# Setting the maximum zone-centre phonon frequency without LO shift of SiC (P6_3/mmc) through the pressure

The aim is to find the pressure at which SiC (P6_3/mmc) has a maximum zone-centre phonon frequency without LO shift of 996 cm⁻¹, to within 2 cm⁻¹. Calculations use rev-vdW-DF2 in VASP 6.6.1. The available settings are 0, 2, 4 and 8 GPa. No other settings can be run.

A first calculation at 8 GPa yields 1041 cm⁻¹.

The first run used a setting at one end of the range. Its result was too high. Only settings on one side remain, so the next run uses 2 GPa. It gives 1010 cm⁻¹.

From a straight line through the last two points, the target lies at about -0.7 GPa. The run at 0 GPa gives 996 cm⁻¹.

This meets the target. At 0 GPa the value is 996 cm⁻¹. The search took three runs.

All runs described above are listed here in order.

```json
[
  {"pressure (GPa)": 8, "max. phonon at Γ, no LO shift (cm⁻¹)": 1041},
  {"pressure (GPa)": 2, "max. phonon at Γ, no LO shift (cm⁻¹)": 1010},
  {"pressure (GPa)": 0, "max. phonon at Γ, no LO shift (cm⁻¹)": 996}
]
```